This entry searches 12 crystals that contain boron for one with a maximum zone-centre phonon frequency without LO shift of 807.30 cm⁻¹, allowing 30.00 cm⁻¹. I calculate candidates in turn with PBEsol, using Quantum ESPRESSO.

The following table shows the mean nearest-neighbour distance of the candidates, as obtained in earlier calculations.

```
candidate        mean nearest-neighbour distance (Å)
KBe2BO3F2 (R32)                                1.593
NbB2 (P6/mmm)                                  2.000
LaB2 (P6/mmm)                                  2.220
GaBAsP (R3m)                                   2.090
Al2BP3 (P3m1)                                  2.167
AlB4Sb4N (R3m)                                 2.087
GaBN2 (P3m1)                                   1.651
VBS4 (I-4)                                     1.964
Al2BAsP2 (P3m1)                                2.183
AlB5N6 (P3m1)                                  1.575
LiGeBSe4 (I-4)                                 2.174
InBN2 (P3m1)                                   1.701
```

The choice is guided by earlier results for crystals that contain boron. In these, crystals with a larger mean nearest-neighbour distance mostly have a lower maximum zone-centre phonon frequency without LO shift. The calculation for GaBAsP, the first candidate, gives 713.49 cm⁻¹. Too low, so I pick NbB2, whose mean nearest-neighbour distance is smaller at 2.000 Å. Its result is 809.67 cm⁻¹. With this, the crystal that meets the target of 807.30 cm⁻¹ is found, and the search ends.